# Looking for the right Young's modulus among crystals of three elements

Here the goal is a Young's modulus of 192 GPa, to within 10 GPa, and the candidates are 13 crystals of three elements. Using PBE in VASP 6.6.1, we calculate them one at a time.

The table below collects the mean nearest-neighbour distance of each candidate, taken from earlier calculations.

```
candidate  structure  mean nearest-neighbour distance (Å)
Ca3ZnO4        Pm-3m                               2.3664
Al3SbAs2       I-4m2                               2.5331
Hf4CN           Cmmm                               2.2528
Al4Sb3As       P-4m2                               2.6299
TaMoN            R3m                               2.1581
Ca3SbN         Pm-3m                               2.6385
HgZnTe2        P-4m2                               2.7406
Ga2CS            R3m                               2.0851
Al3Sb2P        I-4m2                               2.5635
BPC2          P222_1                               1.7112
LuNbO4          P2_1                               2.0181
ScAlN2          R-3m                               2.1278
Si5Ge2Sn          Pm                               2.4076
```

Among crystals of three elements, a larger mean nearest-neighbour distance has mostly gone together with a lower Young's modulus in earlier results. That helps decide which candidate to try.

We start with Al4Sb3As, which comes out at 78 GPa. That is too low, so the next pick has a smaller mean nearest-neighbour distance: Si5Ge2Sn, at 2.4076 Å. It gives 125 GPa. The last two results, joined by a straight line, reach the target at a mean nearest-neighbour distance of about 2.0907 Å. Among the remaining crystals, Ga2CS is nearest with 2.0851 Å, giving 122 GPa. The result for Ga2CS moved away from the target, against the rule of thumb, so the mean nearest-neighbour distance is not all that counts. The search goes on. Since the value falls short, we look for a smaller mean nearest-neighbour distance and choose LuNbO4, with 2.0181 Å. Its result is 197 GPa. This crystal fits the target of 192 GPa, and the search ends here.